The share of Se replaced by Te at which the mean nearest-neighbour distance of ZnCdSe2 (R3m) reaches 2.5691 Å, within 0.0100 Å, is sought here by calculations with PET-OMAD-S in UPET. The settings considered here are restricted to 0, 25, 50, 75 and 100 %.

The first run, at 0 %, yields 2.4900 Å.
The first calculation used the setting at one end of the range and gave a value below the target. The search was accordingly restricted to the remaining side, where 50 % yielded 2.5358 Å.
From a straight line through the two most recent results, the target is expected at about 86 %. The run is made at 75 %, the nearest available setting, and gives 2.6082 Å.
The results for 50 % and 75 % lie on either side of 2.5691 Å, and no other settings are available between them. Since both miss the tolerance, the search is concluded without success. The closer result, 2.5358 Å, belongs to 50 %, and a linear estimate places the target near 61 %.

In the table below, the runs are reproduced in the order in which they were made.

| share replaced (%) | mean nearest-neighbour distance (Å) |
|---|---|
| 0 | 2.4900 |
| 50 | 2.5358 |
| 75 | 2.6082 |